Minimum direct gap of crystals that contain boron: locating a target value

Task: find, among 11 crystals that contain boron, a crystal whose minimum direct gap is 7.0 eV (tolerance 0.2 eV). Method: G0W0@PBEsol, program: VASP 6.6.1, one candidate per run. The crystal structures had been relaxed with PBEsol beforehand. For each candidate, the mean atomic mass is already available:

| candidate | mean atomic mass (u) |
|---|---|
| CuBS2 (I-42d) | 34.62 |
| BP (zinc blende) | 20.89 |
| ScBO3 (R-3c) | 20.75 |
| AlBAs2 (P3m1) | 46.91 |
| B2SbAs (P-4m2) | 54.58 |
| B2SbP (P-4m2) | 43.59 |
| GaB2PN2 (P3m1) | 25.06 |
| NaBH4 (P4_2/nmc) | 6.31 |
| AlB3P4 (P-43m) | 22.91 |
| InB3N4 (P-43m) | 25.41 |
| AlB3As4 (P-43m) | 44.89 |

Within crystals that contain boron, earlier results show that candidates with a higher mean atomic mass mostly have a smaller minimum direct gap. The next candidate is chosen accordingly. First candidate: AlB3As4, with 1.3 eV. Too low, so a lower mean atomic mass is chosen: ScBO3, at 20.75 u. Result: 7.1 eV. The result is within the tolerance, so this is the crystal that was looked for.